**The volume per atom of Zr3HfN4 (Cmmm) as a function of share of N replaced by C**

The aim is to find the share of N replaced by C that brings the volume per atom of Zr3HfN4 (Cmmm) to 12.17 Å³, to within 0.05 Å³. Calculations use PBE in VASP. We can run at 0, 25, 50, 75 and 100 % only.

We start at 75 % and obtain 12.72 Å³. This lies above the target. A second run at 50 % sets the direction and gives 12.47 Å³. Drawing a straight line through the last two points puts the target near 20 %. We run the closest available setting, 25 %, and get 12.26 Å³. The direction was right, so we push on to 0 %, which gives 12.02 Å³. Closest to 12.17 Å³ is 25 %, with 12.26 Å³, but it still lies outside the tolerance, as does its neighbour in the pair 0 % and 25 %. The target lies between their results. Drawing a straight line between them, it would be met at about 16 %.